This section searches 9 crystals that contain sulfur for one with a band gap of 2.5 eV within 0.1 eV. Each candidate's band gap is calculated in turn with LMBJ, using VASP. Note on method: the structures were relaxed with HSE06 ahead of, and independently of, the calculations reported here.

For each candidate, the mean atomic mass is available in advance, as follows.

\begin{tabular}{lrr}
\hline
candidate & structure & mean atomic mass (u) \\
\hline
SiS2 & I-42d & 30.74 \\
In2TeS4 & I4/m & 69.35 \\
In2S3 & R-3c & 65.16 \\
AlAuS2 & P3m1 & 72.02 \\
In6Te2SeS12 & I4/m & 67.04 \\
CuCSN & R3m & 30.41 \\
In2SeS4 & I4/m & 62.41 \\
In6TeSe2S12 & I4/m & 64.72 \\
AlCuS2 & I-42d & 38.66 \\
\hline
\end{tabular}

For crystals that contain sulfur, previous results indicate that the band gap is mostly smaller where the mean atomic mass is higher, and the search makes use of this. The first candidate is In2S3, whose band gap comes out at 1.8 eV. Since the result is below the target, AlCuS2 is chosen next for its lower mean atomic mass of 38.66 u. Its result is 2.5 eV. That matches the target of 2.5 eV to within tolerance, so this crystal is the one sought, found after two runs.